Target: a maximum zone-centre phonon frequency without LO shift of 599 cm⁻¹ (tolerance 20 cm⁻¹) among 14 crystals that contain indium. I run SevenNet-0 in SevenNet on one candidate after another. From earlier calculations I already have the bulk modulus of each candidate:

| candidate | structure | bulk modulus (GPa) |
|---|---|---|
| AlInO3 | R3m | 178.56 |
| Ca3In2P4 | Pnnm | 52.51 |
| In2SeS | Pmn2_1 | 24.09 |
| GaIn6Sb7 | R3m | 37.33 |
| AlInS3 | P6_3/mmc | 76.30 |
| Zn2Al3InO8 | Cm | 168.12 |
| TaInSi2O8 | I-4m2 | 214.94 |
| Zn2In2O5 | P6_3/mmc | 136.63 |
| YSc2InO6 | Cm | 127.58 |
| Ca3InO | Pm-3m | 51.53 |
| MgIn2N2F2 | F-43m | 78.76 |
| GaIn4Sb3As2 | I-4m2 | 40.15 |
| Sc2Al3InCu3O12 | Cm | 160.73 |
| ScInO3 | C2/m | 133.07 |

For crystals that contain indium, earlier results suggest that the maximum zone-centre phonon frequency without LO shift is mostly higher where the bulk modulus is higher. I pick candidates on that basis.

1. Run 1 is TaInSi2O8, giving 979 cm⁻¹.
2. Above target, so I go to YSc2InO6, with a lower bulk modulus of 127.58 GPa, and get 645 cm⁻¹.
3. Since the value is too high, I pick MgIn2N2F2, whose bulk modulus is lower at 78.76 GPa. Result: 587 cm⁻¹.

It matches 599 cm⁻¹ within the tolerance, so this is the crystal I wanted.